A density of 8.30 g/cm³, within 0.03 g/cm³, is sought among 15 crystals that contain cobalt. The density of each candidate is obtained separately from an MEAM calculation in LAMMPS. The mean atomic mass of every candidate is already known and is listed below.

```
candidate   structure  mean atomic mass (u)
Fe4CoNi2         R-3m                 57.10
CoCu3      Cu3Au type                 62.39
CoNi2       CdI2 type                 58.77
Al7Co            P2/m                 30.98
MnCo        CsCl type                 56.94
MnFe2Co9       P4/mmm                 58.09
Fe4Co            C2/m                 56.46
CoCu3            C2/c                 62.39
Fe2Co3Ni         Pmm2                 57.86
Fe2CoNi2           Cm                 57.60
Co3Cu2          P-3m1                 60.78
Fe2CoNi          Imm2                 57.33
MnCo             C2/m                 56.94
Co3Cu           P-6m2                 60.09
Co5Pd3          P-6m2                 76.74
```

Among crystals that contain cobalt, a higher mean atomic mass has generally gone together with a higher density in earlier results, which helps to decide which candidate to try.

Starting with Co3Cu2, the calculation gives 8.88 g/cm³.

The value is too high, which points to a lower mean atomic mass. The next choice, Fe2CoNi at 57.33 u, yields 8.33 g/cm³.

This meets the target of 8.30 g/cm³ within the tolerance, so this crystal is the match, after two runs.